For ZnO (wurtzite), the biaxial strain in the (11-20) plane is to be found at which the minimum direct gap equals 1.20 eV within 0.01 eV. Runs are made with LAK in VASP 6.6.1. Prior to these calculations, all structures were relaxed using PBE. No settings other than -3, -1.5, 0, +1.5 and +3 % are available for runs.

Starting at 0 %, the calculation yields 1.38 eV.

This is too high. Since one run does not show which direction to take, a second run is made at -3 %, giving 1.40 eV.

The last step went in the wrong direction, so +1.5 %, on the other side, is tried next. It gives 1.29 eV.

The change was in the right direction but too small. A run further on, at +3 %, gives 1.20 eV.

With this result inside the tolerance, the search is complete after four runs.